The biaxial strain in the (0001) plane giving a mean nearest-neighbour distance of 2.1345 Å ± 0.0005 Å for Sc6AsN5 (P31m) is sought. Runs are made with HSE06 in the unnamed plane-wave code. The available settings are limited to -0.5, 0, +0.5 and +1 %.

At 0 %, 2.1279 Å is obtained.
Result so far: too low. It is known that stretching a crystal usually moves its atoms apart. Accordingly, +0.5 % was run next and gave 2.1309 Å.
A straight line through the last two runs reaches the target at about +1.10 %. The nearest available setting, +1 %, gives 2.1342 Å.
The value is within the tolerance, and the search was stopped here, after three runs.